### Matching a wanted effective hole mass within crystals of two elements

The search covers 12 crystals of two elements. Target: an effective hole mass of 0.56 mₑ, within 0.06 mₑ. Each candidate is calculated in turn, with r2SCAN in the unnamed code. Known values of the band gap, from earlier calculations, are as follows:

```
candidate    structure  band gap (eV)
InP           wurtzite            1.1
ZnO           P4_2/mnm            1.2
SrS          rock salt            2.9
MgS             P6_3mc            4.1
SiGe11              Cm            0.5
CdSe       zinc blende            1.0
Si7Ge3             R3m            0.7
AlSb       zinc blende            1.5
CO2             P2_1/c            7.1
ZnSe            P6_3mc            1.9
SnO2          I4_1/amd            2.3
InP        zinc blende            1.0
```

For crystals of two elements, band gap and effective hole mass tend to rise together. Earlier results show a larger band gap mostly paired with a larger effective hole mass. This steers the choice.

Candidate one is SiGe11. Result: 0.07 mₑ.

This undershoots. The search turns to AlSb, whose band gap is larger at 1.5 eV. The result is 0.20 mₑ.

Linear estimate for the band gap: about 4.3 eV. Nearest remaining candidate: MgS, at 4.1 eV. Result: 0.82 mₑ.

The linear estimate calls for a band gap near 3.0 eV. The closest remaining candidate is SrS, with 2.9 eV. The result is 0.56 mₑ.

This is the crystal sought. The search ends.